## Biaxial strain in the (001) plane needed for a given density in BaTi2PbO6 (Imm2)

For BaTi2PbO6 (Imm2), the aim is to locate the biaxial strain in the (001) plane at which the density equals 6.714 g/cm³ within 0.007 g/cm³. The runs below were done with PBE in the unnamed code. Calculations for this entry are available only at -1.5, -1, -0.5 and 0 %.

Starting at -0.5 %, the calculation gives 6.755 g/cm³. Given that stretching a crystal usually lowers its density, a result that is too high calls for a move toward 0 %. The run there gives 6.709 g/cm³. This result lies within the tolerance, and the search ends. Exactly 6.714 g/cm³ would correspond, by interpolation between the runs, to about -0.054 %.